We searched 12 films that contain gallium for a crystal whose band gap equals 0.5 eV to within 0.1 eV, calculating one candidate at a time with PBEsol in VASP. The table below gives the mean nearest-neighbour distance for each candidate, as obtained in previous calculations.

| candidate | crystal structure | film | mean nearest-neighbour distance (Å) |
|---|---|---|---|
| Li5Al9Ga6(111) | – | 12 Å, Ga at the surface | 2.8074 |
| Ga5As4P(11-20) | R3m | 6.0 Å | 2.4126 |
| GaNi2Sb(100) | Pmn2_1 | 3.7 Å | 2.3938 |
| Ga4Sb2AsP(010) | Cm | 8.3 Å | 2.4415 |
| Al2GaSb3(010) | Cm | 19.6 Å | 2.6506 |
| Ga5P4N(100) | Imm2 | 5.6 Å | 2.1688 |
| Ga5InN6(10-10) | P31m | 14.6 Å | 1.9294 |
| GaAlN2(11-20) | R3m | 4.7 Å | 1.8357 |
| Ga3In2P5(11-20) | R3m | 4.0 Å | 2.3471 |
| GaInBP3(11-20) | P3m1 | 5.6 Å | 2.1722 |
| Ga3NO3(0001) | P6_3/m | 6.2 Å | 1.8004 |
| GaInN2(010) | Cm | 10.1 Å | 1.9587 |

Earlier results for films that contain gallium had shown a tendency for those with a larger mean nearest-neighbour distance to have a smaller band gap, and the search made use of this.

1. The initial candidate, Ga5InN6(10-10), gave a band gap of 1.5 eV.
2. As the last result was too high, the search moved to a larger mean nearest-neighbour distance and took GaNi2Sb(100) (2.3938 Å), giving 0.0 eV.
3. According to a linear estimate, the target corresponded to a mean nearest-neighbour distance of about 2.2390 Å. The next candidate was GaInBP3(11-20) (2.1722 Å), which gave 0.0 eV.
4. The value was below the target. A crystal with a smaller mean nearest-neighbour distance, GaInN2(010) at 1.9587 Å, was calculated next and yielded 0.8 eV.
5. Since the value exceeded the target, the next candidate had a larger mean nearest-neighbour distance. This was Ga5P4N(100) (2.1688 Å), which gave 0.5 eV.

This crystal met the requirement, and the search ended after five runs.